The aim is to find, among 9 crystals of 5 elements, one whose elastic constant C13 is 77.1 GPa to within 3.0 GPa. Each candidate is calculated in turn with LDA, using the unnamed plane-wave code.

For each candidate, the volume per atom from earlier calculations is as follows.

| candidate | structure | volume per atom (Å³) |
|---|---|---|
| YNbSiGeO8 | I-4m2 | 11.1 |
| YNbSiGeS8 | I-4m2 | 21.0 |
| LaNbSiGeO8 | I-4m2 | 11.9 |
| Na2Li2Ta3NbO12 | R3 | 10.9 |
| LuNbSiGeO8 | I-4m2 | 10.9 |
| NbAlSiGeO8 | I-4m2 | 9.9 |
| NaTaNbCuO6 | R3 | 11.0 |
| KNaTaNbO6 | R3 | 12.1 |
| ScNbSiGeO8 | I-4m2 | 10.5 |

Earlier results for crystals of 5 elements show that those with a larger volume per atom mostly have a lower elastic constant C13, which helps choose where to look next.

The first candidate is NaTaNbCuO6, and its elastic constant C13 comes out as 144.1 GPa. The result is too high, so the next volume per atom should be larger. LaNbSiGeO8 has 11.9 Å³. It gives 137.4 GPa. Following a straight line through the two latest results, we aim for a volume per atom of about 20.0 Å³. That points to YNbSiGeS8 (21.0 Å³), which gives 59.6 GPa. Below the target. KNaTaNbO6 has a smaller volume per atom, 12.1 Å³, and gives 85.5 GPa. We are closing this search with no hit. Judging by the results so far and the rule we searched by, the volume per atom of the wanted crystal should lie between 12.1 Å³ and 21.0 Å³. None of the untried candidates has a volume per atom in that interval. The closest was KNaTaNbO6, with 85.5 GPa.